# Searching among films that contain gallium for a given electron affinity

Calculations with PBEsol, carried out in GPAW for one candidate after another, are used to find which of 13 films that contain gallium has an electron affinity of 4.09 eV within 0.04 eV. Geometries were taken from an earlier relaxation with PBE. Each candidate has a band gap known from earlier calculations. These values appear in the following table.

```
candidate,crystal structure,film,band gap (eV)
Al4GaP5(100),I-4,13.1 Å,0.85
AlGa2InP4(010),Cm,5.9 Å,1.12
GaBSb2(11-20),R3m,8.1 Å,0.37
Ga2InAsP2(100),Imm2,4.0 Å,1.76
Ga3Sb2As(11-20),P3m1,8.6 Å,0.73
Al6Ga4Sb5As5(100),–,"8 Å, Sb at the surface",0.55
Al2GaSb3(11-20),P3m1,4.4 Å,1.35
ScAl2Ga3N6(10-10),P31m,9.8 Å,2.21
GaInP2(11-20),P3m1,8.1 Å,1.64
GaInSbAs(11-20),P3m1,4.4 Å,1.60
GaAlSb2(11-20),P3m1,4.4 Å,1.43
AlGaAsN(11-20),P3m1,7.1 Å,0.85
GaP(110),–,"12 Å, P at the surface",1.13
```

Within films that contain gallium, earlier results show the electron affinity mostly falling as the band gap rises, so that a larger band gap points to a smaller electron affinity. This guides the selection.

For GaBSb2(11-20), the first candidate, the calculation gives 4.20 eV. With the last value too high, Al6Ga4Sb5As5(100) is taken next, as its band gap (0.55 eV) is larger. The calculation yields 4.09 eV. That matches the target of 4.09 eV within the tolerance, so this is the crystal that was looked for.